Which of 13 films with (11-20) faces has an ionisation energy of 4.432 eV, within 0.070 eV? Candidates were calculated one at a time using PBE in VASP 6.6.1.

Values of band gap for all candidates, taken from previous calculations, were as follows.

| candidate | crystal structure | film | band gap (eV) |
|---|---|---|---|
| Sn3TeSe2(11-20) | P-3m1 | 4.4 Å | 1.17 |
| Zn2CdO3(11-20) | P3m1 | 10.1 Å | 0.79 |
| HfAl2PbO6(11-20) | P-3m1 | 5.2 Å | 2.02 |
| TiSiC2(11-20) | P6_3mc | 8.1 Å | 0.62 |
| Ge2Sn3C(11-20) | P3m1 | 4.1 Å | 0.42 |
| BN(11-20) | wurtzite | 10.2 Å | 4.02 |
| BeSe(11-20) | – | 11 Å, Se at the surface | 3.12 |
| GaAlN2(11-20) | R-3m | 8.9 Å | 0.37 |
| Zn3Cd2S5(11-20) | R3m | 6.0 Å | 2.17 |
| ZnHg4S5(11-20) | R3m | 8.3 Å | 0.95 |
| Al2In3Sb3As2(11-20) | R3m | 4.4 Å | 1.37 |
| Bi(11-20) | R-3m | 6.9 Å | 0.17 |
| In4CdAs4S(11-20) | R3m | 8.7 Å | 0.88 |

For films with (11-20) faces, earlier results indicated that the ionisation energy was mostly higher where the band gap was larger. The search made use of this.

The search started with In4CdAs4S(11-20), which gave 5.051 eV.

To bring the value down, a smaller band gap was needed. Bi(11-20), at 0.17 eV, was calculated and returned 4.428 eV.

This crystal fulfilled the target, 4.432 eV, and the search ended after two runs.